The aim is to find, among 12 crystals that contain sulfur, a crystal whose bulk modulus equals 71.79 GPa to within 2.00 GPa. Candidates are evaluated successively by SevenNet-l3i5 calculations with SevenNet.

For each candidate, the volume per atom has been determined in earlier calculations. These values are collected below.

| candidate | structure | volume per atom (Å³) |
|---|---|---|
| AlInCu2S4 | P-3m1 | 21.1 |
| Ca2ZnCdS4 | P4/mmm | 21.4 |
| GePbSeS | P4/mmm | 25.5 |
| Cd5HgSe3S3 | P3m1 | 28.2 |
| CuAgGeS3 | Cm | 20.8 |
| PtS | rock salt | 16.6 |
| K2Ge2CS | P3m1 | 21.5 |
| AlW2Mo2S8 | Imm2 | 18.1 |
| MgPbSeS | R3m | 24.1 |
| La2TeSO2 | C2/m | 21.6 |
| HfSnS4 | Pc | 20.9 |
| GaTlCu2S4 | I-4 | 21.0 |

As earlier results for crystals that contain sulfur show, candidates whose volume per atom is larger usually have a bulk modulus that is lower. The search is steered by this trend.

Calculation of the bulk modulus of MgPbSeS, the first candidate, gives 53.37 GPa.

The value lies below the target. The next candidate, La2TeSO2, has a smaller volume per atom of 21.6 Å³ and gives 71.83 GPa.

This crystal is therefore the one sought, and the search ends after two runs.